We searched for the biaxial strain in its plane that brings the maximum zone-centre phonon frequency without LO shift of FeSe (single layer) to 350 cm⁻¹ within 2 cm⁻¹, calculating each setting with PET-OMAD-S in UPET 0.3.1. Calculations are available only at -2, -1, 0, +1 and +2 %, so the answer is limited to these settings.

The search began at 0 %, where the value is 342 cm⁻¹. Since the value is too low and one run cannot tell which way to go, we checked −2 % as well and found 362 cm⁻¹. The last two runs, joined by a straight line, suggest roughly −0.8 %, and the nearest setting we could use, −1 %, yields 351 cm⁻¹. The result falls within the tolerance, so no further runs are needed. In total the search took three runs.